We look for the pressure at which Ga2InBN4 (Cm) has a volume per atom of 9.895 Å³. A deviation of up to 0.050 Å³ is accepted. Each run is a PBEsol calculation with the unnamed code. Runs are only possible at 0, 5, 10 and 20 GPa.

Starting point: 0 GPa. This gives 10.815 Å³.

The search stands at a value that is too high. It is known that pressure lowers the volume per atom. Following that, the next setting is 5 GPa. It gives 10.538 Å³.

Drawing a straight line through the last two results gives about 16.6 GPa. The next run is at 20 GPa, the nearest option. The result is 9.876 Å³.

This value is close enough to the target of 9.895 Å³. The search took three runs.

The runs above are summed up in the next table. Rows follow the order of the runs.

```
pressure (GPa)	volume per atom (Å³)
0	10.815
5	10.538
20	9.876
```